### Search among crystals of space group I-4m2 that contain arsenic for a crystal with a given minimum optical phonon frequency

This search looked for a crystal among 9 crystals of space group I-4m2 that contain arsenic whose minimum optical phonon frequency was 49.76 cm⁻¹ to within 3.00 cm⁻¹. Each candidate was calculated separately with PET-OMAD-S in UPET. Earlier calculations had already given mean nearest-neighbour distance for every candidate. These values are listed below.

```
candidate,mean nearest-neighbour distance (Å)
AlIn2As3,2.55
Al3SbAs2,2.51
Al3AsN2,2.02
B3SbAs2,2.11
Ga3SbAs2,2.50
Al2GaAsP2,2.38
GaIn4As5,2.59
In3SbAs2,2.68
Al2GaAs3,2.46
```

Candidates were picked using a trend seen in earlier results for crystals of space group I-4m2 that contain arsenic, where those with a larger mean nearest-neighbour distance mostly showed a lower minimum optical phonon frequency. The first calculation, for In3SbAs2, gave 41.07 cm⁻¹. The result was below the target, so the next candidate had a smaller mean nearest-neighbour distance. This was GaIn4As5 (2.59 Å), which gave 42.15 cm⁻¹. The value was too low. The search moved to a smaller mean nearest-neighbour distance with AlIn2As3 (2.55 Å), which gave 49.77 cm⁻¹. Its result lay close enough to the target of 49.76 cm⁻¹, so this was the crystal that was looked for.